Biaxial strain in the (0001) plane required for a given in-plane stress of Pt2SnS6 (P-31m)

At which biaxial strain in the (0001) plane does the in-plane stress of Pt2SnS6 (P-31m) equal 3.73 GPa, within 0.40 GPa? PBE+D3(BJ) calculations in GPAW are used to answer this. Runs are available at -2, -1, +1 and +2 % and at no intermediate or further settings.

The first run, at +1 %, gives 1.77 GPa.

So far the result is too low. From physics, more stretching needs more tensile stress. Accordingly, +2 % was run next, and it gave 3.46 GPa. This is sufficiently close to the target of 3.73 GPa, so the search ends after two runs.